The task is to pick, from 10 crystals that contain zinc, the one whose band gap is 1.429 eV within 0.100 eV. We work through the candidates one by one, using PBE in FLEUR. The geometry of each crystal comes from an earlier relaxation with r2SCAN, a separate method.

Before starting, it helps to list what we already know: the mean atomic mass of every candidate.

| candidate | mean atomic mass (u) |
|---|---|
| ZnHgSb (P4/nmm) | 129.2 |
| ZnAl2S4 (I-4) | 35.4 |
| ZnCd3Te4 (Pm-3m) | 114.1 |
| MgZn3Te4 (Amm2) | 91.4 |
| ZnSn3O4 (Cmmm) | 60.7 |
| ZnSe (rock salt) | 72.2 |
| Zn2Al3InO8 (R-3m) | 32.5 |
| Zn2CdTe3 (C222_1) | 104.3 |
| MgZnCd2O4 (Pmmm) | 47.3 |
| Zn2SnO4 (Pbam) | 44.8 |

Earlier results for crystals that contain zinc show that those with a higher mean atomic mass mostly have a smaller band gap. We can use this to guide our choice.

To begin, we take Zn2Al3InO8, which gives 2.863 eV. To bring the value down toward the target, we try ZnSe, with a higher mean atomic mass of 72.2 u. The result is 0.000 eV. If the mean atomic mass and the result were linked by a straight line, the target would sit at about 52.4 u. We choose MgZnCd2O4, whose mean atomic mass of 47.3 u is closest, and get 0.000 eV. The result is below the target. Following the rule of thumb, we move to a lower mean atomic mass and choose ZnAl2S4 (35.4 u), which gives 3.197 eV. A linear estimate from the last two results suggests a mean atomic mass of about 42.0 u. Among the crystals still left, Zn2SnO4 is nearest, at 44.8 u. Its result is 1.390 eV. This is within the tolerance of the target, so this crystal is the one we were looking for.